In this exercise, the biaxial strain in the (001) plane is varied until the volume per atom of PdPtSiGe (Pm) equals 16.18 Å³ within 0.01 Å³. The values are calculated with PBE using CP2K 2026.2. The search is restricted to the settings at which runs can be performed, namely 0, +0.5, +1 and +1.5 %.

Starting at +1 %, we obtain 16.26 Å³.

As the value found so far is too high and stretching a crystal usually gives it more volume, the search continues with +0.5 %. The result at this setting is 16.18 Å³.

The result therefore meets the target within the tolerance. In total, two runs were needed.